## Mean nearest-neighbour distance of CdSbS2Br (C2/m) as a function of strain along [100] under uniaxial stress

Calculations in VASP 6.6.1 with PBEsol are used here. They should find the strain along [100] under uniaxial stress at which CdSbS2Br (C2/m) reaches a mean nearest-neighbour distance of 2.5863 Å, within 0.0005 Å. Only a limited set of settings is available. It consists of -3, -1.5, 0 and +1.5 %.

Run one is at -1.5 %. It yields 2.5936 Å. The result is too high. One run says nothing about direction. So +1.5 % is tried. The result is 2.5863 Å. Close enough. The target of 2.5863 Å is reached, and the search ends after two runs.